# Finding the biaxial strain in the (001) plane that gives HfCo2 (cubic Laves) the wanted mean nearest-neighbour distance

Target: a mean nearest-neighbour distance of 2.5099 Å for HfCo2 (cubic Laves), within 0.0020 Å, to be reached by adjusting the biaxial strain in the (001) plane. Runs use PBEsol in GPAW 26.7.0. Calculations are available at -1.5, -1, -0.5 and 0 % and at no other settings.

At -0.5 % the result is 2.5262 Å.

Stretching a crystal usually moves its atoms apart. With the current value too high, that points to -1 %, which gives 2.5144 Å.

The last step went the right way but not far enough, so the next run is at -1.5 %, further on. It gives 2.5025 Å.

The target of 2.5099 Å is bracketed by -1.5 % and -1 %, adjacent settings whose results both fall outside the tolerance. The nearer one is -1 % (2.5144 Å). By straight-line interpolation the target would be reached at about -1.19 %.